Sought: the share of Se replaced by Sb at which the lattice parameter a of PdSe2 (Pa-3) reaches 6.2370 Å, within 0.0020 Å. This is answered by calculations with r2SCAN in the unnamed code. Only the settings 0, 3.12, 6.25 and 12.5 % can be used for runs.

First, 6.25 % is tried, giving 6.2573 Å. Too high. Since one run does not show which way to go, 0 % is tried next and gives 6.2356 Å. With this, the target of 6.2370 Å is matched within the tolerance. The search ends here.